The task is to identify which of 8 crystals with the rock-salt structure that contain phosphorus reaches a bulk modulus of 76.56 GPa within 1.00 GPa. Calculations with r2SCAN in VASP treat one candidate at a time. Earlier calculations provide the mean nearest-neighbour distance for all candidates. These values are collected below.

```
candidate  mean nearest-neighbour distance (Å)
AlP                                      2.521
InP                                      2.747
LaP                                      3.033
YP                                       2.841
GaP                                      2.558
TaP                                      2.523
ScP                                      2.662
SnP                                      2.774
```

Within crystals with the rock-salt structure that contain phosphorus, earlier results link a larger mean nearest-neighbour distance to a smaller value of bulk modulus in most cases. The candidates are chosen accordingly.

1. The search starts with InP, whose bulk modulus comes out as 84.66 GPa.
2. The result lies above the target. The search therefore moves to SnP, whose mean nearest-neighbour distance is larger at 2.774 Å, and obtains 80.95 GPa.
3. Because the result is too high, YP is calculated next. Its mean nearest-neighbour distance of 2.841 Å is larger, and it yields 89.31 GPa.
4. Contrary to the rule of thumb, YP lies further from the target than the previous candidate. Other factors besides the mean nearest-neighbour distance evidently matter, and the search goes on. To bring the value down, the next candidate is LaP, with a larger mean nearest-neighbour distance of 3.033 Å. Its result is 76.47 GPa.

This is the crystal that was looked for, and the search ends.